Sought among 12 crystals of three elements: a maximum zone-centre phonon frequency without LO shift of 640 cm⁻¹, within 20 cm⁻¹. Candidates are calculated one at a time with MACE-MPA-0 in MACE. Each candidate's bulk modulus is already known from earlier calculations:

```
candidate	structure	bulk modulus (GPa)
ZnSnSb2	I-42d	45
Zr5Mn5Si6	P31m	101
YPdSn	half-Heusler	66
ZnCdO2	P4/mmm	146
ZrAl5C6	C2/m	163
Au8SO3	P-42m	75
Zr4HfO10	I4/m	234
NiCu2Pt	R-3m	169
TiVN	P4/nmm	212
Mg5HgO6	P4/mmm	119
FeCoB2	Imma	261
GaIn3Sb4	R3m	43
```

Previous results for crystals of three elements mostly pair a higher bulk modulus with a higher maximum zone-centre phonon frequency without LO shift, and candidates are chosen accordingly.

Candidate 1 is Au8SO3, with a maximum zone-centre phonon frequency without LO shift of 444 cm⁻¹. Since the result falls short, the next pick has a higher bulk modulus: ZnCdO2 at 146 GPa, yielding 452 cm⁻¹. Since the target is undershot, the next candidate is TiVN, whose bulk modulus is higher at 212 GPa, and it returns 592 cm⁻¹. Linear estimate for bulk modulus: about 235 GPa. Next Zr4HfO10, the nearest remaining at 234 GPa: 628 cm⁻¹. Close enough to 640 cm⁻¹, so this is the crystal sought.